For YBi2ClO4 (P4/mmm), the strain along [001] under uniaxial stress giving a density of 7.543 g/cm³, with a tolerance of 0.007 g/cm³, was searched for. The calculations were carried out at the revTPSS level using VASP 6.6.1. Calculations can be performed only at the following settings: 0, +0.75, +1.5 and +2.25 %.

The search was started at +2.25 %. The result was 7.453 g/cm³. So far the result is too low. It is known that stretching a crystal usually lowers its density. Accordingly, +1.5 % is chosen as the next setting, and 7.497 g/cm³ is obtained. According to a straight line through the last two runs, the target lies at about +0.72 %. The closest setting available, +0.75 %, gave 7.540 g/cm³. The tolerance is met, and the search is concluded with three runs in total.